Let's search 10 antimony-doped crystals for one whose maximum gap near the Fermi level comes to 2.828 eV, within 0.090 eV, calculating one candidate at a time with HISS in the unnamed plane-wave code.

Earlier calculations have the distance to the site's neighbours for all the candidates, listed below.

```
candidate    crystal structure                      defect  mean distance to neighbours (Å)
SrAgBiSe3               P2_1/m  Sb-doped, cell of 24 atoms                            2.933
Bi2SeO2                 I4/mmm  Sb-doped, cell of 45 atoms                            2.076
GaN                   wurtzite  Sb-doped, cell of 36 atoms                            2.235
InGaZnO4                   R3m  Sb-doped, cell of 28 atoms                            2.269
CuInS2                   I-42d  Sb-doped, cell of 32 atoms                            2.621
Y2Si2O7                 P2_1/m  Sb-doped, cell of 44 atoms                            1.932
Ca3Zn2Cu2P4              P-3m1  Sb-doped, cell of 33 atoms                            2.521
La2MgGeO6                  R-3  Sb-doped, cell of 70 atoms                            2.057
Cu3PSe4                  I-42m  Sb-doped, cell of 40 atoms                            2.500
AlN                   wurtzite  Sb-doped, cell of 72 atoms                            2.213
```

Here is what guides the choice: among antimony-doped crystals, a larger distance to the site's neighbours mostly goes with a smaller maximum gap near the Fermi level, going by earlier results.

Our first calculation is for Sb-doped Bi2SeO2, which comes to 1.754 eV.

Below the target. Next is Sb-doped Y2Si2O7, whose distance to the site's neighbours is smaller at 1.932 Å, giving 2.903 eV.

This is the crystal that meets 2.828 eV, and we stop.